Here we search for the biaxial strain in the (010) plane that gives Ga2AsP (Cm) a minimum direct gap of 0.465 eV, to within 0.030 eV. The calculations are done with PBEsol, using the unnamed code. We cannot choose any setting we like here. The only ones we can run are 0, +1, +2 and +3 %.

To start, we run the calculation at 0 %. It gives 1.056 eV. With +1 %, the next run gives 0.861 eV. We chose this setting because the first run, made at one end of the range, gave a value that was too high, which leaves only the settings on one side. If we draw a straight line through the last two results, it meets the target at roughly +3.0 %. We take the closest available setting, +3 %, and get 0.455 eV. This is close enough to the target of 0.465 eV, so the search ends after three runs.